## Search among crystals with the rock-salt structure for a target shear modulus

The target is a shear modulus of 39 GPa, within 3 GPa. The candidates are 9 crystals with the rock-salt structure. Each run uses LDA in Quantum ESPRESSO 7.5 on one candidate. For each candidate, the volume per atom is already known from previous calculations. The table collects these values.

| candidate | volume per atom (Å³) |
|---|---|
| MgS | 16.869 |
| MgSe | 19.602 |
| CuBr | 17.416 |
| BaSe | 34.215 |
| SrSe | 28.674 |
| TaP | 15.453 |
| LaP | 26.178 |
| RbF | 20.373 |
| HfC | 11.985 |

Within crystals with the rock-salt structure, the shear modulus is mostly lower where the volume per atom is larger. This rule from earlier results directs the search. The first candidate is BaSe. Its shear modulus comes out as 24 GPa. The target is higher than this. A smaller volume per atom is needed. SrSe, with 28.674 Å³, yields 32 GPa. The straight line through the last two results points to a volume per atom of about 23.826 Å³. The next candidate is LaP, at 26.178 Å³. Its value is 48 GPa. The volume per atom of the wanted crystal is expected between 26.178 Å³ and 28.674 Å³. This follows from the results so far and the rule used in the search. No untried candidate falls between these values. The search closes after three runs. The nearest result is that of SrSe, at 32 GPa.